Which of the crystals that contain hafnium had the band gap we wanted

Here the task was to find, among 12 crystals that contain hafnium, a crystal with a band gap of 1.2 eV (tolerance 0.1 eV). We worked through them one by one with AM05 calculations in ABINIT. We did not relax the structures in these runs. That had been done beforehand with r2SCAN.

For every candidate the mean atomic mass was on hand from the start, listed in the table below.

| candidate | mean atomic mass (u) |
|---|---|
| Sr2HfTiO6 (Amm2) | 49.76 |
| HfSiC2 (P3m1) | 57.65 |
| HfNbCr2Mo4 (P4/mmm) | 94.90 |
| HfSnO4 (P4/mmm) | 60.20 |
| HfO2 (P4_2/nmc) | 70.16 |
| HfNbRu2Mo4 (P4/mmm) | 107.17 |
| Hf2SiSnO8 (Imm2) | 52.65 |
| HfTa2NbMo4 (P4/mmm) | 127.14 |
| HfMoN2 (P-6) | 75.61 |
| MgHfN2 (R-3m) | 57.70 |
| HfNbW2Mo4 (P4/mmm) | 127.86 |
| Sr2HfTiO6 (P4/mmm) | 49.76 |

We relied on a trend from earlier results for crystals that contain hafnium: a higher mean atomic mass mostly came with a smaller band gap.

First up was HfMoN2. Its band gap was 0.0 eV. To bring the value up, the next pick had a lower mean atomic mass. It was Hf2SiSnO8, whose mean atomic mass was 52.65 u, and the result was 2.6 eV. From the last two results, a straight line gave about 65.01 u as the mean atomic mass to aim for. Among the remaining crystals HfSnO4 was closest, at 60.20 u, and it gave 0.9 eV. We drew a straight line through the last two points, which hit the target at a mean atomic mass of about 58.87 u. The closest remaining candidate was MgHfN2 (57.70 u), and it came out at 1.1 eV. This was the crystal we wanted, so we stopped there.